At which biaxial strain in the (001) plane does the mean nearest-neighbour distance of HfTi3O8 (Cm) reach 1.8493 Å, within 0.0009 Å? Calculations with PET-OMAD-S in UPET answer this. The choice of setting is restricted to -2.25, -1.5, -0.75 and 0 %.

Starting at -2.25 % gives 1.8434 Å. So far the value is too low, and stretching a crystal usually moves its atoms apart. This points to -1.5 %, which gives 1.8472 Å. By a straight line through the last two results, the target lies at about -1.09 %. Run at the nearest setting, -0.75 %: 1.8516 Å. Between the neighbouring settings -1.5 % and -0.75 %, the results pass the target 1.8493 Å without either coming within the tolerance. Setting -1.5 % comes closest, with 1.8472 Å. By linear interpolation the target would be reached at about -1.14 %.